This search looks for a crystal with a substitution energy of 2.7 eV, within 0.2 eV, among 10 antimony-doped crystals. Each candidate in turn gets a PBEsol calculation in VASP. Earlier calculations give the change in volume per atom of each candidate, as listed below.

| candidate | crystal structure | defect | change in volume (%) |
|---|---|---|---|
| Te2S | C2 | Sb-doped, cell of 24 atoms | −1.24 |
| CdPb3Te4 | R-3m | Sb-doped, cell of 32 atoms | 0.69 |
| Zn3HgTe2S2 | P3m1 | Sb-doped, cell of 48 atoms | −0.34 |
| CdZnS2 | P3m1 | Sb-doped, cell of 32 atoms | 3.48 |
| Ag3AsS3 | R3c | Sb-doped, cell of 28 atoms | 1.25 |
| Co2NiS4 | spinel | Sb-doped, cell of 28 atoms | 5.89 |
| VRuCN | P3m1 | Sb-doped, cell of 32 atoms | 3.30 |
| CdS | wurtzite | Sb-doped, cell of 36 atoms | 1.78 |
| CdSnP2 | R3m | Sb-doped, cell of 28 atoms | 2.10 |
| MgRh2O4 | spinel | Sb-doped, cell of 28 atoms | 3.71 |

Among antimony-doped crystals, a larger change in volume per atom mostly goes with a higher substitution energy, according to earlier results. The search uses this to choose among the candidates.

The first candidate is Sb-doped Ag3AsS3, with a substitution energy of −0.3 eV. Since the value is too low, the next choice is Sb-doped CdZnS2, with a larger change in volume per atom of 3.48 %. The calculation returns 3.1 eV. Joining the last two results by a straight line gives a change in volume per atom of roughly 3.22 %. We take Sb-doped VRuCN (3.30 %), the nearest candidate left, and obtain 7.3 eV. The result for Sb-doped VRuCN moves away from the target, against the rule of thumb, so the change in volume per atom does not decide the outcome alone. The search continues. Since the value is too high, the next choice is Sb-doped CdS, with a smaller change in volume per atom of 1.78 %. The calculation returns 2.7 eV. This crystal is the one the search looks for, so the search ends here.